We look for the biaxial strain in the (001) plane at which Mn4Te3Se (P4mm) has a band gap of 0.84 eV, within 0.01 eV, and run r2SCAN+rVV10 calculations in VASP 6.6.1 to find it. We take the crystal structures from relaxations carried out with rev-vdW-DF2. Runs exist only at the following settings: -1, -0.5, 0 and +0.5 %.

Starting at -1 %, the calculation gives 0.78 eV.

A value that is too low at the outermost setting leaves only one direction open. The search therefore tries 0 % next and obtains 0.84 eV.

That matches the target of 0.84 eV within the tolerance, and the search ends after two runs.